To find out at which pressure the lattice parameter a of Ga3AlAs4 (P-43m) equals 5.520 Å to within 0.007 Å, a series of PET-OMAD-S calculations was run in UPET. Only the settings 0, 2, 4 and 6 GPa were available for the runs.

Starting at 0 GPa, the calculation returns 5.670 Å.

It is known that pressure usually shortens the lattice parameters. As the current value was too high, this pointed towards 2 GPa, and that run returned 5.615 Å.

From a linear estimate based on the last two runs, the target should be reached at about 5.5 GPa. Running at the nearest available setting, 6 GPa, gives 5.525 Å.

With 5.525 Å at 6 GPa, the target of 5.520 Å is met, and the search was completed in three runs.